**Locating a crystal with a set transverse speed of sound among crystals of space group P4/mmm**

Sought: one of 11 crystals of space group P4/mmm with a transverse speed of sound of 3.84 km/s, within 0.07 km/s. Candidates are calculated one at a time with SevenNet-0 in SevenNet.

The mean atomic mass of each candidate is already known:

| candidate | mean atomic mass (u) |
|---|---|
| K2TaNbO6 | 45 |
| SrSn2PbO6 | 63 |
| ZrHfAsC | 89 |
| KLaZr2O6 | 46 |
| AlRu2Mo | 81 |
| MnCoNi6 | 58 |
| BaSrRu2O6 | 52 |
| TaCo2Ru | 100 |
| Ti2CuRu | 65 |
| NbMo3 | 95 |
| Co6NiPt | 76 |

For crystals of space group P4/mmm, earlier results link a higher mean atomic mass to a lower transverse speed of sound in most cases. The choice follows this rule.

For Co6NiPt, the first candidate, the transverse speed of sound is 2.41 km/s. The value falls short of the target, so the next candidate has a lower mean atomic mass. K2TaNbO6, at 45 u, gives 4.36 km/s. Drawing a straight line through the two most recent results points to a mean atomic mass of roughly 53 u. Among the candidates left, BaSrRu2O6 lies closest, at 52 u, and its calculation returned 2.79 km/s. The last two results, joined by a straight line, suggest a mean atomic mass of about 47 u. The nearest candidate still available is KLaZr2O6 at 46 u. It gives 3.87 km/s. The result is within the tolerance. This crystal is the one sought, found after four runs.